The target is a strain normal to the plane of 1.1 % for ZnIn2Te4 (I-4). A deviation of up to 0.1 % is acceptable. We change the biaxial strain in the (001) plane and calculate with PET-OMAD-S in UPET. Only the following settings can be chosen for a run: -1, -0.5, +0.5 and +1 %.

At +0.5 %, the first calculation yields −0.5 %.

The current value is too low. Here the physics helps, since a crystal that is stretched in a plane usually gets thinner across it. The next setting is therefore −1 %. It gives 1.1 %. We have hit the target within the tolerance. The search is over.